# Matching the maximum zone-centre phonon frequency without LO shift of CdO (rock salt) to a goal through the biaxial strain in the (111) plane

We want to find the biaxial strain in the (111) plane at which CdO (rock salt) has a maximum zone-centre phonon frequency without LO shift of 249 cm⁻¹, give or take 1 cm⁻¹. To find it, we run PBEsol calculations in the unnamed plane-wave code. The available settings are limited to -1.5, -0.75, 0, +0.75 and +1.5 %.

The first run, at -1.5 %, gives 271 cm⁻¹. The first run already used a setting at one end of the range, and its result came out too high. That leaves only the settings on one side, so the next run uses 0 %, which gives 253 cm⁻¹. The last step went the right way but not far enough, so we go on to +1.5 %. It gives 244 cm⁻¹. A linear estimate from the last two runs points to about +0.67 %. The nearest setting we can use is +0.75 %, and it gives 249 cm⁻¹. This is close enough to the target, and no further runs are needed.